Tuning the in-plane stress of Li3Sb (Fm-3m) through the biaxial strain in the (001) plane

Using CHGNet 0.3.0 in the chgnet package, we determine the biaxial strain in the (001) plane at which Li3Sb (Fm-3m) attains an in-plane stress of 0.256 GPa, to within 0.040 GPa. We compute this quantity only at -1.6, -0.8, +0.8 and +1.6 %.

Starting at -1.6 %, we obtain a value of 0.395 GPa. The search starts at one end of the range, where the value turns out too high. The remaining settings all lie on one side, and the run with +0.8 % returns -0.303 GPa. From a linear estimate, the target lies at about -1.12 %. The nearest setting we can use is -0.8 %, and it yields 0.245 GPa. This result lies within the tolerance, and the search ends.

For reference, the table below gives each run in chronological order.

```json
[
  {"strain (%)": -1.6, "in-plane stress (GPa)": 0.395},
  {"strain (%)": 0.8, "in-plane stress (GPa)": -0.303},
  {"strain (%)": -0.8, "in-plane stress (GPa)": 0.245}
]
```